# The share of Te replaced by Se at which CdTe (zinc blende) reaches a target mean nearest-neighbour distance

At which share of Te replaced by Se does the mean nearest-neighbour distance of CdTe (zinc blende) come to 2.671 Å, within 0.009 Å? We determine this with PBEsol in Quantum ESPRESSO 7.5. Calculations are possible at 0, 25, 50, 75 and 100 % and at no intermediate or further settings.

The search begins at 0 %, where the result is 2.816 Å. A first result above the target at the outermost setting leaves only one direction open. The search therefore turns to 25 % and finds 2.721 Å. The last step goes the right way but not far enough, so we continue to 75 % and obtain 2.667 Å. This lies within the tolerance of the target, so the search ends. For exactly 2.671 Å, interpolation between the runs suggests about 71.3 %.